To find the thickness of a film with (110) faces that brings the density of states near the Fermi level of TiTa (CsCl type) to 1.67 states/eV per atom (tolerance 0.01 states/eV per atom), we ran a series of rev-vdW-DF2 calculations in CP2K. Structural relaxation had been carried out beforehand with PBE. Within this study, runs can be made at 4.6, 6.9, 9.3 and 11.6 Å and at no other setting.

The first run, at 6.9 Å, gives 1.65 states/eV per atom. The value falls short of the target, and with a single run the direction is unknown. At 4.6 Å, a second calculation gives 1.54 states/eV per atom.

The last step went the wrong way, so the next run was made on the other side, at 9.3 Å. It gives 1.67 states/eV per atom. No further settings were tried, as this value falls within the tolerance. The search thus required three runs.